## Searching among films that contain indium for a chosen band gap

Which of 9 films that contain indium has a band gap of 0.5 eV, within 0.1 eV? To answer this, the band gap of one candidate after another is calculated with PBE in VASP. The mean nearest-neighbour distance of each candidate is already known from earlier calculations and is listed in the table below.

| candidate | crystal structure | film | mean nearest-neighbour distance (Å) |
|---|---|---|---|
| InAs(110) | – | 9 Å, As at the surface | 2.659 |
| InCuTe2(110) | I-42d | 6.7 Å | 2.611 |
| InAg(100) | C2/m | 7.2 Å | 2.986 |
| InP(10-10) | – | 10 Å, P at the surface | 2.753 |
| Ga2In3As5(010) | Cm | 6.4 Å | 2.543 |
| In2PN(11-20) | P3m1 | 3.9 Å | 2.177 |
| Ga2InN3(100) | Cmc2_1 | 15.0 Å | 1.972 |
| Sc2AlIn2N5(010) | Imm2 | 6.8 Å | 2.193 |
| Sr2In7(111) | – | 10 Å, Sr at the surface | 3.225 |

The search is guided by a trend seen in earlier results for films that contain indium, where a larger mean nearest-neighbour distance mostly comes with a smaller band gap. The search starts with Ga2InN3(100). Its calculated band gap is 1.1 eV. As the result exceeds the target, we turn to a crystal with a larger mean nearest-neighbour distance, namely Ga2In3As5(010) (2.543 Å), which yields 0.5 eV. This crystal is therefore the one that was looked for, and the search ends here.